Which of the 11 films that contain aluminium has a band gap of 1.23 eV, within 0.05 eV? We calculate the band gap of one candidate after another with PBE in VASP 6.6.1. We begin from the mean nearest-neighbour distances obtained in earlier calculations, shown for each candidate in the table that follows.

| candidate | crystal structure | film | mean nearest-neighbour distance (Å) |
|---|---|---|---|
| Al2InP3(11-20) | P3m1 | 6.0 Å | 2.3851 |
| Al3Ni(111) | Cu3Au type | 8.9 Å | 2.6104 |
| Al4GaAs2P3(100) | Imm2 | 7.9 Å | 2.3733 |
| Al2Ga(001) | – | 9 Å, Al at the surface | 2.8439 |
| AlB2N3(100) | Imm2 | 4.1 Å | 1.5530 |
| Al2Ga2AsP3(010) | Cm | 9.8 Å | 2.3670 |
| Al3SbAsP(11-20) | P3m1 | 8.2 Å | 2.4451 |
| VAlC2(11-20) | P3m1 | 6.8 Å | 1.8861 |
| Al5Ni2(11-20) | R-3m | 7.1 Å | 2.4623 |
| Al3GaSb3As(11-20) | R3m | 8.6 Å | 2.6004 |
| TiAl3(100) | I4/mmm | 5.8 Å | 2.7234 |

Within films that contain aluminium, those with a larger mean nearest-neighbour distance have in earlier results mostly shown a smaller band gap, so the mean nearest-neighbour distance serves as a guide when choosing among the candidates. The search starts with VAlC2(11-20), for which the result is 0.35 eV. That is too low, so the next candidate should have a smaller mean nearest-neighbour distance: AlB2N3(100), with 1.5530 Å, which gives 1.22 eV. This is the crystal we were looking for, so the search ends here after two runs.